Searching films that contain silicon for a crystal with a given minimum direct gap

We calculate the minimum direct gap of 9 films that contain silicon one by one with PBEsol in VASP until one reaches 1.419 eV within 0.100 eV.

For each candidate, the mean nearest-neighbour distance is already known from earlier calculations:

| candidate | crystal structure | film | mean nearest-neighbour distance (Å) |
|---|---|---|---|
| Zr3Si3Br2N6F4(010) | – | 7 Å, Br at the surface | 1.817 |
| MgSiN2(010) | Pna2_1 | 12.9 Å | 1.801 |
| Si3PbC4(11-20) | P3m1 | 6.5 Å | 1.819 |
| Si4Br(111) | – | 13 Å, H-capped, Br at the surface | 2.302 |
| SrCaSi(001) | Pnma | 18.0 Å | 3.044 |
| SrAl2Si2(11-20) | P-3m1 | 8.4 Å | 2.598 |
| Si5S2O8(100) | – | 10 Å, S at the surface | 1.811 |
| Al2SiGeO7(010) | Cm | 3.9 Å | 1.756 |
| HfSiO4(100) | P4/nbm | 7.5 Å | 1.742 |

The search relies on earlier results for films that contain silicon, in which a larger mean nearest-neighbour distance mostly comes with a smaller minimum direct gap.

The search begins with MgSiN2(010). Its minimum direct gap is 3.238 eV.

Too high. We therefore turn to SrAl2Si2(11-20), whose mean nearest-neighbour distance is larger at 2.598 Å, and obtain 0.775 eV.

By linear estimate from the last two results, the target lies near a mean nearest-neighbour distance of 2.390 Å. The closest remaining candidate, Si4Br(111) at 2.302 Å, gives 1.475 eV.

The result identifies this crystal as the one sought, which completes the search.